## The mean nearest-neighbour distance of CsF (rock salt) as a function of pressure

Calculations with r2SCAN+rVV10, run in VASP, were set up to find the pressure at which the mean nearest-neighbour distance of CsF (rock salt) reached 2.88 Å, give or take 0.01 Å. Only a fixed set of settings was available for the simulations: 0, 1, 2, 3 and 4 GPa.

At 0 GPa, the starting point, the result was 2.98 Å. With the current value too high, the search drew on a basic fact: pressure usually brings the atoms closer together. Following it, the next run was made at 1 GPa and gave 2.95 Å.

A linear estimate from the last two runs put the target near 3.3 GPa, so the run was made at 3 GPa, the closest setting available. It gave 2.90 Å. A straight line through the last two runs reached the target at about 3.8 GPa. The nearest available setting was 4 GPa, which gave 2.88 Å. That was close enough to 2.88 Å, and the search ended after four runs.